Problem: 12 crystals of space group P4/nmm that contain tin are candidates for a density of 7.1 g/cm³, within 0.1 g/cm³. We calculate them one by one with PBE in VASP.

The table below lists the mean atomic mass of each candidate, known in advance.

```json
[
  {"candidate": "Sn", "mean atomic mass (u)": 118.7},
  {"candidate": "Sn4Se3", "mean atomic mass (u)": 101.7},
  {"candidate": "Sn2PbO3", "mean atomic mass (u)": 82.1},
  {"candidate": "Ti2Sn", "mean atomic mass (u)": 71.5},
  {"candidate": "SnPb2O3", "mean atomic mass (u)": 96.9},
  {"candidate": "BaSnF4", "mean atomic mass (u)": 55.3},
  {"candidate": "SnPbF", "mean atomic mass (u)": 115.0},
  {"candidate": "SnH", "mean atomic mass (u)": 59.9},
  {"candidate": "SrSiSn", "mean atomic mass (u)": 78.1},
  {"candidate": "BeSnC", "mean atomic mass (u)": 46.6},
  {"candidate": "Mg3SnO4", "mean atomic mass (u)": 32.0},
  {"candidate": "WSn", "mean atomic mass (u)": 151.3}
]
```

For crystals of space group P4/nmm that contain tin, earlier results show that those with a higher mean atomic mass mostly have a higher density, so the choice follows mean atomic mass.

We start with SrSiSn: 4.4 g/cm³.

Since the value is too low, Sn follows, its mean atomic mass being higher at 118.7 u. It yields 7.1 g/cm³.

This is the one looked for. It agrees with 7.1 g/cm³ within the tolerance.